The target is a minimum direct gap of 4.435 eV (within 0.005 eV) for NaLaHf2O6 (Amm2). Calculations with SCAN in VASP locate the required pressure. The structures used here come from relaxations with PBE. Within this study, simulations are restricted to 0, 2, 4 and 6 GPa.

Starting from 0 GPa, the result is 4.530 eV. An initial calculation at the limit of the range gave a value above the target. Only settings in one direction are therefore left, and 4 GPa follows with 4.463 eV.

A straight line through the last two runs reaches the target near 5.7 GPa. The nearest available setting, 6 GPa, gives 4.433 eV. Agreement with the target of 4.435 eV is within the tolerance, which concludes the search after three runs.

The table below collects every run reported here, ordered as carried out.

| pressure (GPa) | minimum direct gap (eV) |
|---|---|
| 0 | 4.530 |
| 4 | 4.463 |
| 6 | 4.433 |